Using PBEsol in VASP 6.6.1, we searched for the biaxial strain in the (001) plane at which Al3Ga3In2N8 (Pm) has a band gap of 1.06 eV, within 0.01 eV. Only -3, -2, -1 and 0 % are available as settings for the runs.

The run at -3 % gives 0.87 eV. Since the first run used an extreme setting and came out too low, the search could only continue in one direction. -1 % was next and gave 1.01 eV. A straight line through the last two runs reaches the target at about -0.3 %. The nearest available setting is 0 %, which gives 1.06 eV. This is within the tolerance, and the search ends.